Target: a minimum direct gap of 0.45 eV for TiSnS4 (P3m1), within 0.01 eV. Calculations with vdW-DF-C09 in SIESTA 5.4.2 search over strain along [11-20] under uniaxial stress. Structural relaxation used a different method, PBE+D3(BJ). Available settings for runs: -2.25, -1.5, -0.75 and 0 %, and none in between.

At 0 %, the result is 0.56 eV. The first run used the extreme setting and gave a value that is too high, so only settings on one side remain. The next is -1.5 %, which gives 0.45 eV. That meets the target of 0.45 eV within tolerance. The search stops here, after two runs.